Which of 14 crystals that contain oxygen has a band gap of 1.780 eV, within 0.200 eV? The band gap is calculated for one candidate at a time with PBEsol in SIESTA 5.4.2.

Earlier calculations provide the formation energy for every candidate, as shown below.

| candidate | structure | formation energy (eV/atom) |
|---|---|---|
| Ba3Ru2SnO9 | P-3m1 | -2.1572 |
| BaFe2S2O | Pmmn | -1.2575 |
| Ca2TiCrO6 | P4/mmm | -2.9717 |
| RuSO | Cmmm | -0.6942 |
| SiO2 | I4_1/amd | -2.7079 |
| LiAlO2 | P4_12_12 | -2.7306 |
| TiW3O8 | P2/m | -2.2742 |
| MgZnAl4O8 | F-43m | -2.8987 |
| MgHfO3 | Pnma | -3.2790 |
| MgZnO2 | Pmmn | -2.2084 |
| NbRu2PbO6 | P4/mmm | -1.0083 |
| Mg3Zn4O7 | Imm2 | -2.0035 |
| SrCaZr2O6 | Fm-3m | -3.4021 |
| Sc2TaNbO8 | P2 | -3.2932 |

Earlier results for crystals that contain oxygen show that those with a higher formation energy mostly have a smaller band gap, which guides the choice of candidates. Calculation begins with RuSO, whose band gap is 0.000 eV. Since the value is too low, BaFe2S2O follows, with its lower formation energy of -1.2575 eV/atom. The result is 0.000 eV. Too low, so the search turns to a lower formation energy, choosing Mg3Zn4O7 (-2.0035 eV/atom), which gives 1.698 eV. The search ends here, as this crystal fulfils the requirement.